Tuning the density of ReTe2Cl12 (P-1) by strain along [001] under uniaxial stress

Calculations with rev-vdW-DF2 in VASP were used to locate the strain along [001] under uniaxial stress at which the density of ReTe2Cl12 (P-1) came to 3.608 g/cm³, within 0.004 g/cm³. Only the settings -2.4, -1.2, 0, +1.2 and +2.4 % were available for the calculations.

The first run, at 0 %, gave 3.588 g/cm³. The value obtained so far was too low. Since stretching a crystal usually lowers its density, the search moved to -1.2 %, which gave 3.610 g/cm³. The target was met at -1.2 %, with 3.610 g/cm³, after two runs.